**Searching crystals that contain oxygen for a chosen density**

The task is to find which of 9 crystals that contain oxygen has a density of 3.9 g/cm³, to within 0.1 g/cm³. Calculations with SevenNet-l3i5+D3(BJ) in SevenNet 0.13.0 give the density of one candidate at a time. We already know the mean atomic mass of every candidate and list it below.

```
candidate       structure  mean atomic mass (u)
Sc2O3                 R3m                  27.6
Al2BiPO8             P222                  35.2
ScAlO3                 R3                  24.0
MgSnO2               Imma                  43.8
Al2O3                C2/m                  20.4
Ba2NaTa3O10        P4/mmm                  62.5
Sr3TaGa3Si2O14       P321                  40.6
LaLuNb2O8             I-4                  52.3
Li2CO3           P6_3/mmc                  12.3
```

Earlier results indicate that, within crystals that contain oxygen, the density is mostly higher where the mean atomic mass is higher. This trend guides the selection. First in line is Sr3TaGa3Si2O14, with a calculated density of 5.1 g/cm³. To bring the result down, the next candidate is Sc2O3, whose mean atomic mass of 27.6 u is lower. It gives 3.7 g/cm³. Too low, so we pick a crystal with a higher mean atomic mass. The choice is Al2BiPO8, at 35.2 u, which gives 3.9 g/cm³. This matches the target of 3.9 g/cm³, and the search stops after three runs.